The goal is a crystal with a density of 6.9 g/cm³. A deviation of up to 0.2 g/cm³ is accepted. There are 9 crystals of two elements to choose from. We calculate them one by one with revPBE+D3(BJ) in VASP. The mean atomic mass of each candidate is already known. The table lists it.

<table>
<tr><th>candidate</th><th>structure</th><th>mean atomic mass (u)</th></tr>
<tr><td>MoS2</td><td>P-3m1</td><td>53.36</td></tr>
<tr><td>NbTe</td><td>WC type</td><td>110.25</td></tr>
<tr><td>CuI</td><td>zinc blende</td><td>95.22</td></tr>
<tr><td>YSb</td><td>rock salt</td><td>105.33</td></tr>
<tr><td>CaO</td><td>rock salt</td><td>28.04</td></tr>
<tr><td>MoTe2</td><td>P6_3/mmc</td><td>117.05</td></tr>
<tr><td>In2Au</td><td>antifluorite</td><td>142.20</td></tr>
<tr><td>SrO</td><td>rock salt</td><td>51.81</td></tr>
<tr><td>MgO</td><td>rock salt</td><td>20.15</td></tr>
</table>

Earlier results for crystals of two elements show that those with a higher mean atomic mass mostly have a higher density. This guides the choice of candidate.

We start with CuI. The calculated density is 6.0 g/cm³.

Too low. The next candidate should have a higher mean atomic mass. NbTe, at 110.25 u, gives 9.0 g/cm³.

The last two results define a straight line. It meets the target at a mean atomic mass of about 99.73 u. YSb, at 105.33 u, is nearest among those left. It yields 6.2 g/cm³.

The target was 6.9 g/cm³. By the data and the search rule, the wanted mean atomic mass lies between 105.33 u and 110.25 u. None of the remaining candidates lies in this range. The closest was YSb, at 6.2 g/cm³. So the search found no crystal.